Selection from crystals that contain tin on the basis of formation energy

This memo sets out a search among 10 crystals that contain tin for a formation energy of -0.31 eV/atom within 0.07 eV/atom, calculating one candidate at a time with SevenNet-l3i5 in SevenNet. Previous calculations provide the mean nearest-neighbour distance for each candidate, as follows.

```
candidate,mean nearest-neighbour distance (Å)
Ge3Sn4C (P-43m),2.4602
SiGeSn2O6 (R3),1.8875
TiSnO2 (P-6),2.1267
SnO2 (Pbcn),2.0656
SnPbTeS (R3m),3.0222
Ba4TiNbSn2O12 (I4/mmm),2.2235
FeSn2 (I4/mcm),2.7522
Ni4SiSn (P-6m2),2.3855
Au3Pd3Sn2 (Pmm2),2.8346
SrSn2PbO6 (P-6m2),2.2598
```

The selection draws on earlier results for crystals that contain tin, in which a larger mean nearest-neighbour distance has mostly been accompanied by a higher formation energy.

Starting with SrSn2PbO6, the formation energy comes out at -1.52 eV/atom. This is below the target, so a crystal with a larger mean nearest-neighbour distance was chosen next: FeSn2, whose mean nearest-neighbour distance is 2.7522 Å. It gives 0.02 eV/atom. The value exceeds the target. We therefore moved to Ge3Sn4C, whose mean nearest-neighbour distance is smaller at 2.4602 Å, and obtained 0.33 eV/atom. The result for Ge3Sn4C moved away from the target, contrary to the rule of thumb, so the mean nearest-neighbour distance is not the only factor at work. Being too high, this points towards a smaller mean nearest-neighbour distance. The candidate Ni4SiSn, with a mean nearest-neighbour distance of 2.3855 Å, gives -0.28 eV/atom. This is the crystal sought, and the search ends after four runs.